The task is to find a crystal with a density of 8.1 g/cm³, within 0.3 g/cm³. There are 12 crystals of space group I4/mmm that contain oxygen to choose from. We calculate them one by one with PBE in VASP. The mean atomic mass is already known for every candidate. The table lists it.

\begin{tabular}{lr}
\hline
candidate & mean atomic mass (u) \\
\hline
HfNb2Si2O2 & 64.6 \\
Nb2Si2O & 51.6 \\
Tl2CuO4 & 76.6 \\
Ge2BiO2 & 77.2 \\
NaTaO2 & 59.0 \\
Ta2NbO2 & 97.4 \\
Lu4ZrO & 134.5 \\
Sn2Bi3O3 & 114.0 \\
NaAl2O3 & 20.8 \\
BiSb2O2 & 96.9 \\
Cd4O3 & 71.1 \\
SrAl2O2 & 34.7 \\
\hline
\end{tabular}

Earlier results for crystals of space group I4/mmm that contain oxygen show a pattern. Those with a higher mean atomic mass mostly have a higher density. We use this to choose the next candidate.

The search begins with Nb2Si2O, which gives 5.3 g/cm³. This lies below the target. So we move to a higher mean atomic mass. BiSb2O2 has 96.9 u and gives 8.0 g/cm³. This is the crystal we want. It took two runs to find it.